At which biaxial strain in the (001) plane would the strain normal to the plane of HfSn3Se8 (I-42m) come to 1.7 %, within 0.2 %? We answered this with PBEsol runs in VASP. Only the settings -1.5, -0.75, +0.75 and +1.5 % were accessible to the calculations.

The search began at -0.75 %, with a result of 0.8 %. The result so far was too low. It is known that a crystal that is stretched in a plane usually gets thinner across it, so -1.5 % was chosen next and gave 1.8 %. That met the target. The final setting was -1.5 %, giving 1.8 %, after two runs.